# Finding the pressure that gives ScAl3 (Cu3Au type) a chosen transverse speed of sound

Problem: find the pressure for which the calculated transverse speed of sound of ScAl3 (Cu3Au type) lies within 0.04 km/s of 5.21 km/s. Method: PBEsol, in VASP. Only the following settings are available for runs: 0, 5, 10, 15 and 20 GPa.

The first run, at 15 GPa, gives 5.52 km/s. The value is above the target. With only one run we do not yet know the direction, so we try 20 GPa and obtain 5.67 km/s. From a straight line through the last two points we estimate 4.7 GPa. The closest setting available is 5 GPa, giving 5.13 km/s. The results at 5 GPa and 15 GPa bracket the target. A run at 10 GPa, between the two, yields 5.34 km/s. The available settings 5 GPa and 10 GPa are neighbours, and the target of 5.21 km/s lies between their results, yet neither result is within the tolerance. The closest of the two is 5 GPa, with 5.13 km/s. A straight line between the two results reaches the target at about 6.9 GPa.

The table below lists every run described above, in the order in which it was carried out.

```json
[
  {"pressure (GPa)": 15, "transverse speed of sound (km/s)": 5.52},
  {"pressure (GPa)": 20, "transverse speed of sound (km/s)": 5.67},
  {"pressure (GPa)": 5, "transverse speed of sound (km/s)": 5.13},
  {"pressure (GPa)": 10, "transverse speed of sound (km/s)": 5.34}
]
```